The question is which of 12 crystals that contain bromine has a maximum zone-centre phonon frequency without LO shift of 131.16 cm⁻¹, within 10.00 cm⁻¹. The maximum zone-centre phonon frequency without LO shift is calculated for one candidate at a time with PBE in Quantum ESPRESSO 7.5.

From earlier calculations, the mean nearest-neighbour distance of each candidate is already known:

| candidate | structure | mean nearest-neighbour distance (Å) |
|---|---|---|
| Rb3BrCl2 | P-3m1 | 3.47 |
| Cs3BrCl2 | P-6m2 | 3.57 |
| Ti2PBr | P-6m2 | 2.54 |
| LiCuIBr | R3m | 2.55 |
| Tl3I2Br | P-6m2 | 3.48 |
| CuBr | zinc blende | 2.48 |
| AgBr | zinc blende | 2.73 |
| K3BrCl2 | Immm | 3.20 |
| RbBr | rock salt | 3.51 |
| Rb2TeBr6 | Fm-3m | 3.00 |
| RbSnIBr2 | P4/mmm | 3.21 |
| Mg2PBr | P3m1 | 2.59 |

The choice of candidates is guided by earlier results for crystals that contain bromine, in which a larger mean nearest-neighbour distance has mostly gone together with a lower maximum zone-centre phonon frequency without LO shift.

For the first candidate, RbSnIBr2, the calculated maximum zone-centre phonon frequency without LO shift is 56.74 cm⁻¹.

The result is too low, so a crystal whose mean nearest-neighbour distance is smaller comes next. That is Rb2TeBr6 (3.00 Å), which gives 190.38 cm⁻¹.

The last two results, joined by a straight line, suggest a mean nearest-neighbour distance of about 3.09 Å. That makes K3BrCl2 the next choice, with 3.20 Å, and it returns 137.26 cm⁻¹.

That matches the target of 131.16 cm⁻¹, and the search ends after three runs.